The aim here is to find the share of Mg replaced by Cd at which the volume per atom of MgAg (CsCl type) reaches 18.8 Å³, within 0.1 Å³. Calculations with PBE in VASP 6.6.1 provide the answer. Because runs can only be performed at 0, 33.3, 66.7 and 100 %, the question comes down to choosing among these settings.

A first calculation at 66.7 % yields 19.1 Å³. The result lies above the target. To find out which way to go, a second run is made at 0 %, and it gives 18.5 Å³. A straight line through the last two runs reaches the target at about 33 %. The nearest available setting is 33.3 %, which gives 18.8 Å³. This is within the tolerance of the target value, so no further runs are needed.